### Which of the crystals of space group P3m1 has the wanted maximum zone-centre phonon frequency without LO shift

Target: a maximum zone-centre phonon frequency without LO shift of 745.04 cm⁻¹, within 30.00 cm⁻¹. Candidates: 15 crystals of space group P3m1. Each is calculated in turn with PBE, using GPAW 26.7.0. Known bulk moduli of the candidates, from earlier calculations:

```
candidate   bulk modulus (GPa)
MgHg2Te2Se                  36
ZnSiN2                     168
WSiC2                      223
TaSiC2                     197
Al2SbAs                     56
InCuTe2                     41
ZnCd2SeS2                   54
Na3Li3As2                   27
MgZnBeTe3                   43
Si5Ge                       84
Na3Li3Bi2                   19
Zn2TeSe                     49
TiSi3C4                    196
InCuSe2                     49
YAlO3                       75
```

Guide: among crystals of space group P3m1, earlier results link a higher bulk modulus with a higher maximum zone-centre phonon frequency without LO shift in most cases. TaSiC2 is calculated first and gives 711.80 cm⁻¹. The value falls short of the target, so the choice moves to a higher bulk modulus. WSiC2 (223 GPa) gives 765.73 cm⁻¹. With this result the target 745.04 cm⁻¹ is met, and this crystal is the answer.